The question is which of 11 crystals of space group Cmc2_1 reaches a transverse speed of sound of 3.96 km/s, with a tolerance of 0.10 km/s. MACE-MPA-0 calculations in MACE 0.3.16 test one candidate at a time.

Each candidate comes with a known mean atomic mass:

```
candidate    mean atomic mass (u)
AlIn2N3                     49.77
Ba2CaAs2                    92.92
SiSn2C3                     50.26
Al3PN2                      23.32
Mg3Ge2O7                    27.51
Ca2YInSe5                   75.42
Ti2N2O                      27.95
Al3AsN2                     30.65
ZrTi3Si4                    43.40
MgZnCdTeSe2                 81.27
Si3N2O3                     20.03
```

Earlier results for crystals of space group Cmc2_1 show that those with a higher mean atomic mass mostly have a lower transverse speed of sound, and this guides the choice. The first calculation, for MgZnCdTeSe2, gives 1.96 km/s. The value falls short, so the next candidate has a lower mean atomic mass: Al3AsN2 (30.65 u), giving 3.95 km/s. This crystal is the one that was looked for, so the search ends here.